We look for the biaxial strain in the (001) plane that brings the density of Ni3PtSi4 (Pm) to 7.80 g/cm³ (tolerance 0.01 g/cm³), calculating with PET-MAD-S 1.6 in UPET. Runs are only possible at the settings 0, +0.5, +1 and +1.5 %.

A first run at 0 % yields 7.87 g/cm³. Stretching a crystal usually lowers its density. With the value so far too high, the search continues at +1 %, which yields 7.80 g/cm³. The result lies within the tolerance, and the search ends after two runs.